For ZnHgSeS (Pmm2), we look for the biaxial strain in the (001) plane that gives a volume per atom of 23.26 Å³ within 0.05 Å³, using PBEsol calculations in VASP. Runs are possible only at -3, -1.5, 0, +1.5 and +3 %, and the search therefore stays within this set.

We start at 0 % and obtain 23.78 Å³. The current value is too high. Since stretching a crystal usually gives it more volume, the search moves to −1.5 %, which gives 23.54 Å³.

A straight line through the two latest runs points to about −3.2 %. The closest available setting, −3 %, returns 23.27 Å³. We accept −3 %, which gives 23.27 Å³ and thus meets the target after three runs.

Below we list the runs described so far, one row per run, in order of execution.

\begin{tabular}{lr}
\hline
strain (\%) & volume per atom (Å³) \\
\hline
0 & 23.78 \\
-1.5 & 23.54 \\
-3 & 23.27 \\
\hline
\end{tabular}